**Searching crystals that contain germanium for a target maximum zone-centre phonon frequency without LO shift**

The question is which of 13 crystals that contain germanium has a maximum zone-centre phonon frequency without LO shift of 339.84 cm⁻¹. A tolerance of 30.00 cm⁻¹ is allowed. Each candidate is calculated one at a time with PBEsol in VASP 6.6.1. Each candidate's mean nearest-neighbour distance was calculated before. The values are listed here.

| candidate | mean nearest-neighbour distance (Å) |
|---|---|
| Zn2GeSnN4 (Pc) | 1.95 |
| Si3Ge (Pmc2_1) | 2.36 |
| TiVGe2 (Pmm2) | 2.63 |
| SiGe3O8 (R-3) | 1.85 |
| Si2GeSnO8 (C2) | 1.67 |
| NaZn2Ge2 (I4/mmm) | 2.64 |
| GeSnSeS (P3m1) | 2.65 |
| LiGeBSe4 (I-4) | 2.18 |
| ZrSiGe2 (P-4m2) | 2.46 |
| Si2GeSnO8 (Imm2) | 1.81 |
| Ba2ZrGeO6 (Fm-3m) | 2.13 |
| HfTiGe2O6 (Amm2) | 1.90 |
| HfGeO4 (P-42_1m) | 1.93 |

Earlier results for crystals that contain germanium show a pattern. Those with a larger mean nearest-neighbour distance mostly have a lower maximum zone-centre phonon frequency without LO shift. This guides the choice. We start with SiGe3O8. The result is 737.10 cm⁻¹. Too high. The next candidate needs a larger mean nearest-neighbour distance. We take Si3Ge, at 2.36 Å. The result is 487.02 cm⁻¹. The result lies above the target. So we move to a larger mean nearest-neighbour distance. NaZn2Ge2, with 2.64 Å, gives 250.90 cm⁻¹. The last two results define a straight line. It reaches the target at a mean nearest-neighbour distance of roughly 2.53 Å. The nearest candidate left is ZrSiGe2, at 2.46 Å, which gives 324.91 cm⁻¹. The result meets 339.84 cm⁻¹. So this crystal is the answer.